# Pressure required for a target lattice parameter a in TiNb3N4 (R-3m)

This entry documents a search for the pressure at which TiNb3N4 (R-3m) attains a lattice parameter a of 3.065 Å (tolerance 0.001 Å), using PBE in VASP. Calculations are available only at the following settings: 0, 1.5, 3 and 6 GPa.

A first calculation at 0 GPa gives 3.085 Å. As pressure usually shortens the lattice parameters, and the value obtained so far was too high, the search continued with 1.5 GPa. The result was 3.080 Å. From the last two points, a linear estimate puts the target at roughly 6.0 GPa. The nearest setting is 6 GPa, where the result is 3.065 Å. The search is complete. The setting 6 GPa gives 3.065 Å, within the tolerance.